## Tuning the mean nearest-neighbour distance of La4Y2O9 (C2/m) by biaxial strain in the (001) plane

For La4Y2O9 (C2/m), we need the biaxial strain in the (001) plane at which its mean nearest-neighbour distance comes to 2.329 Å within 0.001 Å. We find it with MACE-MPA-0 runs in MACE 0.3.16. Only the settings 0, +1, +2 and +3 % are available for runs.

First, at 0 %: 2.340 Å. Starting from an extreme setting left just one direction open once the first value proved too high. Next in line is +2 %, which yields 2.329 Å. Since this falls within the tolerance, no further run is needed.